**Which biaxial strain in the (0001) plane brings Si5PbN8 (R-3m) to the wanted density**

I searched for the biaxial strain in the (0001) plane at which the density of Si5PbN8 (R-3m) is 5.52 g/cm³, give or take 0.02 g/cm³, using PBE in VASP. Keep in mind that the calculations can only be done at 0, +1.5, +3 and +4.5 %.

First I tried 0 % and got 5.64 g/cm³. With the current value too high, and given that stretching a crystal usually lowers its density, the sensible next step was +3 %. It produced 5.38 g/cm³. A linear estimate from the last two runs gives about +1.4 %. Running at +1.5 %, the nearest setting available, gave 5.51 g/cm³. This lands close enough to the target of 5.52 g/cm³, and the search ended after three runs.